Calculations with RPBE in GPAW 26.7.0 are made, one candidate after another, to find which of 11 crystals that contain scandium reaches a band gap of 0.753 eV within 0.100 eV. The crystal structures had previously been relaxed with PBEsol, and these calculations were made on the relaxed structures. The mean atomic mass is already known for each candidate and is listed below:

```
candidate       structure  mean atomic mass (u)
Sc2TaNbO8              Cm                  41.0
ScAlGa4In2Se12         P1                  76.4
Sc2GeSnSb2S8         C222                  55.8
La2ScAlO6           Fm-3m                  44.6
YSc3AlInN6             Cm                  37.5
ScGaSb2              P3m1                  89.5
ScFeBi2O6              R3                  61.5
CuScO2               R-3m                  35.1
Sc2Al3GaN6           C2/m                  27.1
ScNbPb2O6          P4/mmm                  64.8
ScInCo6N2          P4/mmm                  54.1
```

Within crystals that contain scandium, earlier calculations show that a smaller band gap mostly accompanies a higher mean atomic mass. Candidates are chosen with this in mind. Starting with Sc2Al3GaN6, one obtains a band gap of 1.739 eV. The value lies above the target. The search therefore turns to Sc2TaNbO8, whose mean atomic mass of 41.0 u is higher, and obtains 3.414 eV. Against the expected tendency, Sc2TaNbO8 lies further from the target. Evidently the mean atomic mass does not determine the result alone. The search proceeds. A higher mean atomic mass is called for, as the last value was too high. For ScAlGa4In2Se12, with a mean atomic mass of 76.4 u, the calculation gives 0.726 eV. Its value lies within the tolerance, and this crystal is accordingly the one that was sought. The search required three runs.